The pressure that gives LiHf2InO6 (Pmm2) a chosen volume per atom

At which pressure does the volume per atom of LiHf2InO6 (Pmm2) reach 12.524 Å³? A deviation of 0.100 Å³ is allowed. The runs use PET-OMat-S in UPET. The settings at which a calculation may be performed are restricted to 0, 3, 6 and 12 GPa.

A first calculation at 3 GPa gives 14.042 Å³.

So far the result was too high. It is known that pressure lowers the volume per atom. That pointed to 12 GPa as the next setting. The run gave 12.579 Å³. The target is met within the tolerance. That ends the search after two runs.